Which share of Sr replaced by Ca gives SrO (rock salt) a lattice parameter a of 5.19 Å, within 0.02 Å? We find out by calculation with PET-OMat-S in UPET 0.3.1. Only the settings 0, 25, 50, 75 and 100 % are open to us.

At 25 %, the first run yields 5.13 Å. We are below the target. To learn the direction, a second run is needed. At 0 % it gives 5.20 Å. The target was 5.19 Å. This result lies within the tolerance, so we stop after two runs. Exactly 5.19 Å would correspond to about 3.6 %, interpolated between the runs.